### A target Young's modulus among crystals of space group C2/m that contain niobium

The question: which of 13 crystals of space group C2/m that contain niobium has a Young's modulus of 59.89 GPa, within 10.00 GPa? The Young's modulus is calculated with SevenNet-l3i5 in SevenNet 0.13.0, for one candidate at a time.

We start from known values. Earlier calculations give the volume per atom listed here for each candidate.

```
candidate	volume per atom (Å³)
Sr4NbSbO8	16.2
Sr4NbAsO8	15.2
Ta6Nb	18.3
K8NbGaO8	20.6
Zr7NbN8	12.1
Hf7NbN8	11.6
HfNb2C3	11.8
Sr4NbBiO8	16.8
Hf2NbVN4	10.8
TiNb2N3	10.6
TiNb3Se8	22.5
Ti7NbN8	9.8
Ti2TaNb2N5	10.4
```

Earlier results for crystals of space group C2/m that contain niobium show a pattern. Those with a larger volume per atom mostly have a lower Young's modulus. This guides our choice.

Our first choice is Ti2TaNb2N5. The calculation gives 263.40 GPa.

A larger volume per atom should bring the value down. So we try Sr4NbBiO8, at 16.8 Å³. The result is 104.81 GPa.

The last two results, joined by a straight line, point to a volume per atom of roughly 18.6 Å³. Next: Ta6Nb (18.3 Å³), result 55.39 GPa.

The search ends here. This crystal is the one.